Finding the biaxial strain in the (111) plane that gives KF (rock salt) a target band gap

I want the biaxial strain in the (111) plane at which the band gap of KF (rock salt) reaches 5.96 eV, within 0.01 eV. I calculate it with PBE+D3(BJ) in GPAW 26.7.0. My choice is limited to 0, +1.2, +2.4 and +3.6 %.

I begin with 0 % and get 6.19 eV.

I started at one end of the available settings and the value was too high. Every remaining setting lies on one side. With +1.2 % the value is 6.11 eV.

Drawing a straight line through the last two results, I expect the target at about +3.5 %. At +3.6 %, the nearest setting, the result is 5.95 eV.

That is within the tolerance, so I stop here.